This search goes through 8 crystals with the half-Heusler structure that contain bismuth to find one whose minimum optical phonon frequency is 90.19 cm⁻¹, within 5.00 cm⁻¹. Candidates are run one at a time with LDA in GPAW.

Earlier calculations have already provided the mean nearest-neighbour distance of these candidates. They are listed here.

```json
[
  {"candidate": "LiPbBi", "mean nearest-neighbour distance (Å)": 3.122},
  {"candidate": "LiMgBi", "mean nearest-neighbour distance (Å)": 2.886},
  {"candidate": "LuPtBi", "mean nearest-neighbour distance (Å)": 2.821},
  {"candidate": "CaLiBi", "mean nearest-neighbour distance (Å)": 3.057},
  {"candidate": "YPtBi", "mean nearest-neighbour distance (Å)": 2.851},
  {"candidate": "MgCuBi", "mean nearest-neighbour distance (Å)": 2.708},
  {"candidate": "LaPtBi", "mean nearest-neighbour distance (Å)": 2.950},
  {"candidate": "TiCoBi", "mean nearest-neighbour distance (Å)": 2.549}
]
```

To choose the next candidate, the workflow relies on earlier results for crystals with the half-Heusler structure that contain bismuth: in these, a larger mean nearest-neighbour distance mostly comes with a lower minimum optical phonon frequency. First up is LiMgBi, with a result of 206.79 cm⁻¹. Since the value is too high, we pick LiPbBi, whose mean nearest-neighbour distance is larger at 3.122 Å. The calculation gives 90.35 cm⁻¹. That settles it after two runs: this crystal is the one we were looking for.